Finding the strain along [0001] under uniaxial stress that gave MgZn3O4 (P3m1) a set volume per atom

Task: find the strain along [0001] under uniaxial stress at which the volume per atom of MgZn3O4 (P3m1) reached 11.675 Å³, within 0.010 Å³. Calculations were run with LDA in CP2K. We could run the calculations at 0, +1.5, +3 and +4.5 %, and at no other settings.

Started at 0 %. Result: 11.578 Å³.

Since the value was too low and stretching a crystal usually gives it more volume, the setting was moved to +1.5 %. That run gave 11.638 Å³.

Fitting a straight line to the last two runs gave about +2.4 %. The closest setting on hand, +3 %, was run next and gave 11.696 Å³.

Neither +1.5 % nor +3 % gave a result within the tolerance, although the target of 11.675 Å³ fell between them and no setting lay between the two. The nearest result was 11.696 Å³, from +3 %. Interpolating linearly between them gave an estimate of about +2.5 %.